The aim here is to find the biaxial strain in the (0001) plane at which CaSi2 (R-3m) has a volume per atom of 21.650 Å³, within 0.090 Å³. The volume per atom was calculated with PBE in VASP. The setting can take only the values -2.4, -1.2, 0, +1.2 and +2.4 %, and no other values were available for the calculations.

At 0 %, the first calculation yields 22.502 Å³.

Our value is too high. We know that stretching a crystal usually gives it more volume, so the next setting to try is -1.2 %, and it yields 22.070 Å³.

The linear estimate based on the last two runs is about -2.4 %. At -2.4 %, the nearest setting available, the result is 21.640 Å³.

The result falls within the tolerance, which completes the search after three runs.